At which pressure does CuAu (P4/mmm) have a lattice parameter c of 3.5215 Å, within 0.0070 Å? This is determined with PBEsol calculations in the unnamed code. Permitted settings for the runs are 0, 5, 10 and 20 GPa. Intermediate values are not available.

A first calculation at 20 GPa yields 3.4091 Å.
The value is too low. Since pressure usually shortens the lattice parameters, the next run uses 5 GPa, which gives 3.5172 Å.
That meets the target within the tolerance. The search stops here after two runs.